This search goes through 10 crystals that contain zirconium, one at a time, until one shows a mean nearest-neighbour distance of 2.5676 Å within 0.0300 Å. Method: PBEsol in SIESTA. The mean atomic mass is already known for every candidate and is listed below.

| candidate | structure | mean atomic mass (u) |
|---|---|---|
| ZrTa8Nb | P-1 | 163.2 |
| ZrS2 | P2_1/c | 51.8 |
| ZrTiN | Pmn2_1 | 51.0 |
| ZrHfIn2 | Pmc2_1 | 124.8 |
| Zr2TiPb3O9 | P3m1 | 66.4 |
| ZrTiO4 | I-4m2 | 33.8 |
| ZrRh | CsCl type | 97.1 |
| Zr3Pd5 | P4/mmm | 100.7 |
| ZrTiSiGe | Pm | 60.0 |
| ZrSi | Cmcm | 59.7 |

For crystals that contain zirconium, earlier calculations found a larger mean nearest-neighbour distance mostly where the mean atomic mass is higher. The next candidate is picked on that basis. First candidate: ZrS2, with a mean nearest-neighbour distance of 2.5342 Å. To raise the result, the next crystal has a higher mean atomic mass: ZrSi, at 59.7 u. Its calculation gives 2.5828 Å. That matches the target of 2.5676 Å within the tolerance. Search done after two runs.